Using SevenNet-l3i5 in SevenNet, I looked for the biaxial strain in the (0001) plane at which the volume per atom of Mg2CdAsP (P3m1) equals 20.99 Å³ to within 0.04 Å³. The settings available to me were limited to -1.2, 0, +1.2 and +2.4 %.

At +2.4 %, the result is 21.79 Å³. So far the value was too high. It is well established that stretching a crystal usually gives it more volume, so the next setting to try was +1.2 %, and it gave 21.53 Å³. The linear estimate from the last two runs is about -1.3 %. The nearest setting I can use is -1.2 %, which gives 20.98 Å³. This is within the tolerance, so the search is over.